### A hunt through point defects in crystals that contain indium for a given defect formation energy

We look among 14 point defects in crystals that contain indium for a defect formation energy of 2.935 eV, within 0.100 eV. The defect formation energy is computed for a single candidate at a time, using PBEsol in GPAW 26.7.0. For each candidate, the maximum shift of a host atom comes from earlier calculations. They are listed here.

| candidate | crystal structure | defect | max. shift of a host atom (Å) |
|---|---|---|---|
| AlGaInAs3 | Imm2 | As vacancy (next to 2 Al and 2 In), cell of 29 atoms | 0.571 |
| AlInAs2 | P-4m2 | Al interstitial, +2.4% biaxial strain in the (001) plane, cell of 33 atoms | 0.123 |
| AlInCu2O4 | P-3m1 | Cu vacancy, cell of 31 atoms | 0.086 |
| AlIn4As4P | Cm | Al-on-In antisite (site 4 of 4), cell of 30 atoms | 0.138 |
| Ga5InAs6 | Pmm2 | As interstitial, cell of 25 atoms | 1.325 |
| MgIn2 | I4/mmm | Mg vacancy, cell of 26 atoms | 0.051 |
| Al5InAs6 | Cm | Li interstitial, cell of 25 atoms | 0.110 |
| Al2In2SbAs3 | R3m | Sb vacancy, cell of 31 atoms | 0.521 |
| In2CdSe4 | I-4 | Cd interstitial, cell of 36 atoms | 0.362 |
| ScAl2InO6 | R3 | In-on-Al antisite (site 1 of 2), cell of 40 atoms | 0.228 |
| AlIn2SbP2 | Imm2 | In-on-Al antisite, cell of 30 atoms | 0.152 |
| Al3Ga2InAs6 | Pm | As vacancy (site 5 of 6), cell of 23 atoms | 0.516 |
| ZnIn2Se4 | I-4 | In-on-Zn antisite, cell of 35 atoms | 0.160 |
| InB2AsP2 | I-4m2 | Li interstitial, cell of 31 atoms | 0.151 |

Among point defects in crystals that contain indium, a larger maximum shift of a host atom mostly goes with a higher defect formation energy, according to earlier results. The search uses this to pick the next candidate.

The Li interstitial in InB2AsP2 comes first. It gives 0.965 eV. That is too low. So the next crystal should have a larger maximum shift of a host atom. We pick the As vacancy in AlGaInAs3, with 0.571 Å. It gives 2.889 eV. The result is within the tolerance of the target value. This crystal is the answer.